For ZnS (P6_3mc), the question is at which biaxial strain in the (0001) plane the density reaches 3.89 g/cm³, within 0.01 g/cm³. Calculations with SevenNet-l3i5 in SevenNet 0.13.0 answer it one run at a time. It helps to keep in mind that the calculations cover just 0, +1, +2 and +3 %, and nothing beyond these settings.

We begin at 0 %, which gives 4.00 g/cm³.

It is known that stretching a crystal usually lowers its density. Because the result obtained so far is too high, the next run uses +2 %, and it yields 3.89 g/cm³. That result lies within the tolerance, and the search ends here, after two runs.